**The strain along [1-100] under uniaxial stress at which ScAlIn2O6 (R3) reaches a given volume per atom**

Using SevenNet-l3i5+D3(BJ) in SevenNet, we look for the strain along [1-100] under uniaxial stress that gives ScAlIn2O6 (R3) a volume per atom of 11.458 Å³, within 0.006 Å³. Calculations are available only at the following settings: 0, +1, +2 and +3 %.

We begin at 0 % and obtain 11.377 Å³.

The value so far is too low. Since stretching a crystal usually gives it more volume, the next setting lies on the side that corrects this, and it is +2 %. It gives 11.454 Å³.

That is within the tolerance, and the search stops here.